Searching for a wanted density of states near the Fermi level across films that contain tin

Which of these 9 films that contain tin has a density of states near the Fermi level of 0.380 states/eV per atom, to within 0.006 states/eV per atom? To find out, we calculate the density of states near the Fermi level for one candidate at a time, using LDA in Quantum ESPRESSO 7.5. For each candidate, the mean nearest-neighbour distance is already known from earlier calculations. The table that follows lists them.

```
candidate            crystal structure                     film  mean nearest-neighbour distance (Å)
CuSn(10-10)                  NiAs type                    3.5 Å                               2.5042
AgAu2Sn(11-20)                   P-6m2                    6.2 Å                               2.7080
Cu3Pt3Si2Sn4(10-10)                  –  11 Å, Si at the surface                               2.5252
Cu3Pt3Sn4Pb2(10-10)                  –  11 Å, Pb at the surface                               2.6208
Ag2PdSn(100)                      Pmmn                    9.3 Å                               2.7356
CuPtSn2(10-10)                       –  11 Å, Sn at the surface                               2.6155
RhSn(001)                        P2_13                   10.2 Å                               2.6212
Cu3Pt3Ge2Sn4(10-10)                  –  11 Å, Ge at the surface                               2.5652
Sn2AsI(11-20)                     R-3m                    6.4 Å                               2.8782
```

Earlier results for films that contain tin show that those with a larger mean nearest-neighbour distance mostly have a lower density of states near the Fermi level. We can use this to guide our choice among the candidates.

1. We start with CuPtSn2(10-10), whose density of states near the Fermi level comes out as 0.467 states/eV per atom.
2. Since the value exceeds the target, the next candidate should have a larger mean nearest-neighbour distance. The calculation for Ag2PdSn(100), whose mean nearest-neighbour distance is 2.7356 Å, gives 0.366 states/eV per atom.
3. If we draw a straight line through the last two results, it reaches the target at a mean nearest-neighbour distance of roughly 2.7190 Å. The closest remaining candidate is AgAu2Sn(11-20) (2.7080 Å), which gives 0.378 states/eV per atom.

The calculation for AgAu2Sn(11-20) gives 0.378 states/eV per atom, which is close enough to 0.380 states/eV per atom. We are done after three runs.